We sought the biaxial strain in the (0001) plane at which the density of LiRhO2 (R-3m) reached 6.082 g/cm³ to within 0.010 g/cm³, using PBE calculations in CP2K. The available runs covered -3, -2, -1 and 0 % and no other settings.

We started at -1 %, which gave 6.019 g/cm³. -3 % came next and gave 6.157 g/cm³. It was chosen because the value had been too low and stretching a crystal usually lowers its density. A linear estimate from the last two runs put the target near -1.9 %, so we ran at -2 %, the closest setting available. It gave 6.087 g/cm³. It was within the tolerance, so the search stopped there.